Among 14 crystals that contain silicon, which one reaches a longitudinal speed of sound of 7.731 km/s, within 0.200 km/s? Candidates are calculated one by one with SevenNet-0 in SevenNet. The table lists the known mean atomic mass for each candidate.

```
candidate,structure,mean atomic mass (u)
Mg2TiSiO6,R-3,22
TiWSi2Ge2,F222,72
LiCoIrSi,R-3m,72
Hf6SiSnO16,C2/m,61
Mg2Zn2SiGeO8,Imm2,29
CoSiGe,P4/mmm,53
Pt2SiGe,P2_1/m,123
SiO2,P6_222,20
HfTaSiC,R3m,100
Co3IrSi8,Cmmm,49
Mg4SiSnO8,C2/m,27
NbSi7C8,Cm,24
NiIr3Si2Ge2,Fmm2,105
VNiSi,half-Heusler,46
```

Among crystals that contain silicon, a higher mean atomic mass mostly goes with a lower longitudinal speed of sound, at least in earlier results. That is a useful guide here.

1. I began with NbSi7C8 and got a longitudinal speed of sound of 9.451 km/s.
2. With the last result too high, CoSiGe follows (mean atomic mass 53 u, which is higher), and it gives 4.980 km/s.
3. Based on a straight line through the previous two results, a mean atomic mass of about 35 u should do it. That makes Mg2Zn2SiGeO8 (29 u) the best choice left, and it gives 7.674 km/s.

This crystal matches 7.731 km/s within tolerance, which ends the search.